This experiment determines, with PBE+D3(BJ) in GPAW, the biaxial strain in the (0001) plane at which WMoSe2S2 (P-6m2) has an in-plane stress within 0.8 GPa of -9.0 GPa. Calculations can be carried out at the following settings only: -3, -1.5, +1.5 and +3 %.

Run 1, at +1.5 %, gives 3.7 GPa. At this stage the result is too high, and more stretching needs more tensile stress. Setting -3 % is therefore run next. It gives -8.8 GPa. The result agrees with the target of -9.0 GPa to within the tolerance, so the search is complete after two runs.